Among 12 crystals that contain niobium, a crystal with a maximum zone-centre phonon frequency without LO shift of 621.23 cm⁻¹ within 20.00 cm⁻¹ is sought. The maximum zone-centre phonon frequency without LO shift is calculated for one candidate at a time, with PBEsol in the unnamed code.

Listed below is the mean nearest-neighbour distance of every candidate, as known from earlier calculations.

| candidate | structure | mean nearest-neighbour distance (Å) |
|---|---|---|
| NbWSiC | P3m1 | 2.299 |
| TiNbSi | P-62m | 2.562 |
| Li2NbSbO6 | R-3 | 1.969 |
| Nb4Cu3 | P6/mmm | 2.546 |
| TaNbW2 | Heusler | 2.777 |
| Nb2Al3Pt | P6_3/mmc | 2.612 |
| HfNbPb2O6 | P4/mmm | 2.196 |
| TaNb4C2N3 | P-6m2 | 2.212 |
| HfNbB2 | R-3m | 2.318 |
| NbMoSi4 | C2/m | 2.624 |
| NbVN2 | Pmm2 | 2.113 |
| Nb2AlN | R-3m | 2.347 |

Earlier results for crystals that contain niobium show that those with a larger mean nearest-neighbour distance mostly have a lower maximum zone-centre phonon frequency without LO shift. For crystals that contain niobium, this is used to guide the choice.

The first candidate is HfNbPb2O6, with a calculated maximum zone-centre phonon frequency without LO shift of 684.57 cm⁻¹.

With the result too high, NbWSiC is calculated next, as its mean nearest-neighbour distance of 2.299 Å is larger. The value obtained is 644.73 cm⁻¹.

A straight-line estimate through the last two results gives a mean nearest-neighbour distance of about 2.360 Å. The nearest remaining candidate, Nb2AlN at 2.347 Å, yields 597.80 cm⁻¹.

As the last value lies below the target, HfNbB2, with a smaller mean nearest-neighbour distance of 2.318 Å, follows. It yields 622.26 cm⁻¹.

The crystal sought is thereby found, and no further candidates are examined.